### Setting the strain along [100] under uniaxial stress to match a wanted volume per atom for Ti4CN3 (C2/m)

We want to find the strain along [100] under uniaxial stress at which Ti4CN3 (C2/m) has a volume per atom of 9.33 Å³, give or take 0.01 Å³. The runs use GFN1-xTB in tblite. Calculations are possible at -0.8, 0, +0.8 and +1.6 %, and at no other settings.

The first run, at 0 %, gives 9.36 Å³. We know that stretching a crystal usually gives it more volume. With the current value too high, the workflow steps to −0.8 % and obtains 9.33 Å³. That is close enough to 9.33 Å³, and the search ends after two runs.